For NaPN2 (I-42d), I searched for the biaxial strain in the (001) plane that gives a maximum zone-centre phonon frequency without LO shift of 1041 cm⁻¹ within 2 cm⁻¹, using PBEsol in Quantum ESPRESSO 7.5. Only 0, +1.5, +3 and +4.5 % can be run, and nothing in between.

Starting at 0 % gives 1087 cm⁻¹. Too high at the extreme setting means the remaining settings are all on one side. The next run uses +1.5 % and returns 1072 cm⁻¹. From a linear estimate the target lies at about +4.6 %, so next is +4.5 %, the closest available. It gives 1042 cm⁻¹. The target was 1041 cm⁻¹, and this result is within the tolerance, which ends the search.